Among 11 crystals of three elements, one is sought whose mean nearest-neighbour distance equals 2.5336 Å within 0.0200 Å. The candidates are calculated one after the other with PET-OMat-S in UPET 0.3.1.

The following table gives the mean atomic mass of all candidates, as known beforehand.

```
candidate,structure,mean atomic mass (u)
LaNbC2,R-3m,64
HfW5N6,P-31m,98
Nb3Co12W,P4/mmm,73
LuMg2B6,Cmmm,32
InAgSe2,P4/mmm,95
PdPtSi,P4/nmm,110
Pb2SeS,P3m1,131
LaOs3Si2,P6/mmm,128
HfTa2C3,C2/m,96
Co3Cu3Pt2,P4mm,95
FeRu2Pb,Heusler,116
```

Among crystals of three elements, a higher mean atomic mass has in earlier results mostly gone with a larger mean nearest-neighbour distance, and the search is guided accordingly.

1. The first candidate is LaNbC2, whose mean nearest-neighbour distance comes out as 2.3794 Å.
2. The value is too low. Taking InAgSe2 next, whose mean atomic mass is 95 u and thus higher, gives 2.8162 Å.
3. The last two results, joined by a straight line, point to a mean atomic mass of about 75 u. The nearest candidate left is Nb3Co12W (73 u), which gives 2.5405 Å.

This lies within the tolerance, and the crystal is accordingly the one sought.